Our aim was to tune the share of Te replaced by S until the mean nearest-neighbour distance of Zn4Te3Se (R3m) came within 0.0090 Å of 2.3656 Å. All runs were done in GPAW with PBE. The runs were limited to 0, 16.7, 50, 83.3 and 100 %, so no other settings were available to us.

The run at 0 % comes out at 2.5947 Å.

The value from the first run, at the extreme setting, was too high. With only one direction left to go, we moved on to 16.7 %. This run gave 2.5203 Å.

Following a straight line through the two latest points, the target should be at roughly 51 %. At 50 %, the closest setting available, we get 2.4543 Å.

From a straight line through the last two runs we expect the target at about 95 %. The nearest setting is 100 %, giving 2.3671 Å.

That is within the tolerance, so the search stops here.